Among 12 sheets that contain phosphorus, we want one whose band gap is 0.61 eV, within 0.06 eV. The band gap comes from PBE+D3(BJ) calculations in Quantum ESPRESSO, one crystal at a time. For each candidate, the mean nearest-neighbour distance is known from earlier work. Here are the values.

```
candidate,form,mean nearest-neighbour distance (Å)
Zn2PBr,3 layers,2.367
Ge2P2Te,"turned 180°, P over a deeper P",2.426
InPN2,3 layers,1.812
BP,single layer,1.850
Cd2PCl,2 layers,2.547
In2PBr,single layer,2.668
Zn2PI,"parallel, I over P",2.406
Al2PCl,single layer,2.252
InCuP2Se6,single layer,2.314
AlB3P2N2,single layer,1.615
Zn2PCl,single layer,2.336
Be2PI,single layer,2.173
```

For sheets that contain phosphorus, earlier results show that a larger mean nearest-neighbour distance mostly goes with a smaller band gap. We use this to pick the next candidate. We start with Zn2PCl. Its band gap comes out as 0.18 eV. This falls short. We try Be2PI, with a smaller mean nearest-neighbour distance of 2.173 Å. It gives 1.56 eV. We draw a straight line through the last two results. It points to a mean nearest-neighbour distance of about 2.285 Å. The closest remaining crystal is InCuP2Se6 (2.314 Å). Its result is 0.60 eV. The search ends here, after three runs. This is the crystal we looked for.